The task is to pick out, from 10 crystals that contain gallium, a crystal whose bulk modulus is 97 GPa within 5 GPa. Each candidate is calculated in turn with PET-OMat-S, using UPET.

Here is the volume per atom of each candidate, as known from earlier calculations:

\begin{tabular}{lrr}
\hline
candidate & structure & volume per atom (Å³) \\
\hline
GaNi6Si2 & P-62m & 11.30 \\
GaFeMo & I4mm & 13.41 \\
Al5Ga3As5N3 & Cm & 19.00 \\
AlGa2In3As6 & P31m & 26.65 \\
GaCu6Bi & P-6m2 & 14.46 \\
Ga8In2Sb5As5 & Cm & 28.05 \\
AlGa2BAs4 & R3m & 21.22 \\
Al4Ga4AsN7 & Cm & 12.39 \\
ScZrGaAu & F-43m & 19.73 \\
Ga4SbAs2P & Amm2 & 24.59 \\
\hline
\end{tabular}

Among crystals that contain gallium, a larger volume per atom has mostly gone with a lower bulk modulus in earlier results. That helped decide which candidate to try.

The first calculation, for GaNi6Si2, gave 187 GPa. Too high, so the search moved to a larger volume per atom. The next candidate, ScZrGaAu with 19.73 Å³, gave 100 GPa. That matches the target of 97 GPa within the tolerance, so this is the crystal I was looking for. It took two runs to find it.